We want the band gap of Ge (diamond) to equal 0.340 eV, within 0.010 eV. The setting we vary is the thickness of a hydrogen-capped film with (111) faces. Each run is a PBEsol calculation in GPAW. Keep in mind that only a few settings are available. They are 9.9, 13.1, 16.4 and 19.7 Å.

Let us start with 19.7 Å. The result is 0.231 eV. A result that is too low at the outermost setting leaves only one direction open. The subsequent run therefore used 13.1 Å, for which the value was 0.340 eV. That is what we wanted. The target of 0.340 eV is reached within the tolerance, and the search ends after two runs.